**Finding the biaxial strain in the (0001) plane at which W4Se5S3 (P3m1) reaches a target band gap**

The task is to tune the biaxial strain in the (0001) plane for W4Se5S3 (P3m1) until its band gap is 1.130 eV, give or take 0.003 eV. Each run is an HSE06@PBE calculation in GPAW 26.7.0. Before these calculations, the structures had been relaxed with PBE+D3(BJ). Runs are possible only at -2, -1, 0, +1 and +2 %.

We start at -1 %. The result is 1.157 eV. Too high. With one point the direction is unclear. A second run at +1 % gives 1.122 eV. Between -1 % and +1 % the value passes the target. The next run, at 0 %, gives 1.139 eV. Result: no setting works. 0 % and +1 % sit next to each other and bracket 1.130 eV. Neither is close enough. The nearest is +1 % at 1.122 eV. Interpolating linearly between them gives about +0.5 %.